One candidate at a time, the formation energy of 9 crystals of space group I4mm is calculated with SevenNet-0 in SevenNet 0.13.0 until one comes to -2.50 eV/atom within 0.10 eV/atom. The mean nearest-neighbour distance of each candidate, from earlier calculations, is listed below.

```
candidate  mean nearest-neighbour distance (Å)
Sr3HfTiO7                                2.146
EuFe2AsP                                 2.408
SrCaTi2O6                                2.027
ZrHfTiN3                                 2.195
TiNbPb2O6                                2.105
LaAl3Au                                  2.691
Sr3ZrRuO7                                2.166
LaAl3Ag                                  2.730
LaAl3Cu                                  2.605
```

The choice is guided by earlier results for crystals of space group I4mm: where the mean nearest-neighbour distance is larger, the formation energy is mostly higher too. The first candidate is Sr3HfTiO7, with a formation energy of -3.20 eV/atom. The last result is too low, so a crystal with a larger mean nearest-neighbour distance comes next: EuFe2AsP, at 2.408 Å. It gives -0.80 eV/atom. Drawing a straight line through the last two points gives a mean nearest-neighbour distance of roughly 2.222 Å. Nearest among the rest is ZrHfTiN3 (2.195 Å), yielding -1.76 eV/atom. The last result is too high, so a crystal with a smaller mean nearest-neighbour distance comes next: Sr3ZrRuO7, at 2.166 Å. It gives -2.55 eV/atom. The result is close enough to the target, and the search among crystals stops here.